Our goal is a minimum direct gap of 3.6 eV, within 0.2 eV, among 9 crystals of space group C2. We compute the minimum direct gap of one candidate after another with G0W0@PBE in VASP. All structures here are relaxed beforehand with PBEsol.

Below we list the mean atomic mass of the candidates, known beforehand.

<table>
<tr><th>candidate</th><th>mean atomic mass (u)</th></tr>
<tr><td>ZrHfSe2S2</td><td>82</td></tr>
<tr><td>Ti2SiO6</td><td>24</td></tr>
<tr><td>Pb2CO6</td><td>58</td></tr>
<tr><td>HfSnSe2S2</td><td>87</td></tr>
<tr><td>Si3GeO8</td><td>24</td></tr>
<tr><td>Si3CO8</td><td>19</td></tr>
<tr><td>SiGe2SnO8</td><td>35</td></tr>
<tr><td>SnCO4</td><td>32</td></tr>
<tr><td>Sn2CO6</td><td>38</td></tr>
</table>

For crystals of space group C2, earlier results link a higher mean atomic mass to a smaller minimum direct gap in most cases. We let this steer the search. First we calculate SiGe2SnO8, which gives a minimum direct gap of 5.5 eV. That is too high, so we turn to a crystal with a higher mean atomic mass: Pb2CO6, with 58 u. It gives 0.8 eV. We fit a straight line to the last two results and read off a mean atomic mass of about 44 u. Next is Sn2CO6, whose mean atomic mass of 38 u is closest. It gives 3.5 eV. That value matches the target, 3.6 eV, and the search ends after three runs.